# A crystal with a set band gap among crystals that contain silicon

The aim is to find, among 9 crystals that contain silicon, one with a band gap of 5.370 eV, within 0.200 eV. Candidates are calculated one by one with r2SCAN in VASP 6.6.1. Structures come from a prior relaxation with PBEsol.

The table lists the known mean atomic mass of each candidate.

| candidate | mean atomic mass (u) |
|---|---|
| HfSi2GeO8 (Cmm2) | 36 |
| SiGe (Pmma) | 50 |
| Si2Sn (Imm2) | 58 |
| Co3NiSi4 (R3) | 43 |
| Si9Ge (R3m) | 33 |
| Co2Ni3Si10 (I4/mmm) | 38 |
| Si3SnO8 (C2) | 28 |
| Hf5AlSiC3 (R3m) | 98 |
| MgSiO3 (C2/m) | 20 |

In earlier results for crystals that contain silicon, those with a higher mean atomic mass mostly have a smaller band gap. The choice of candidate follows this trend.

Candidate one is Si9Ge, at 0.732 eV.

Too low, so the search moves to a lower mean atomic mass and takes MgSiO3 (20 u), which yields 5.418 eV.

The search ends here. This crystal meets the target of 5.370 eV.